# Finding a target minimum direct gap among crystals of space group P-3m1

Which of 10 crystals of space group P-3m1 has a minimum direct gap of 3.5 eV, within 0.1 eV? The minimum direct gap is calculated with GLLB-SC in GPAW, one candidate at a time. These calculations start from structures relaxed beforehand with PBEsol. We already know the mean atomic mass of every candidate. The values are listed here.

```
candidate	mean atomic mass (u)
SrMg2As2	57.21
Al2BN3	17.80
Cs2PdC2	79.25
Y2O3	45.16
BaMg2As2	67.16
Cs4CuRhC4	74.61
BaCa2Sb2	92.20
CaMg2As2	47.71
Ba3SrNb2O9	55.29
Pb2SeS	131.36
```

The choice follows a trend seen in earlier results for crystals of space group P-3m1. Those with a higher mean atomic mass mostly have a smaller minimum direct gap. BaCa2Sb2 is calculated first. It gives 2.8 eV. This is too low. So a crystal with a lower mean atomic mass is next: Cs2PdC2, with a mean atomic mass of 79.25 u. It gives 3.5 eV. This is the crystal that was looked for. The search took two runs.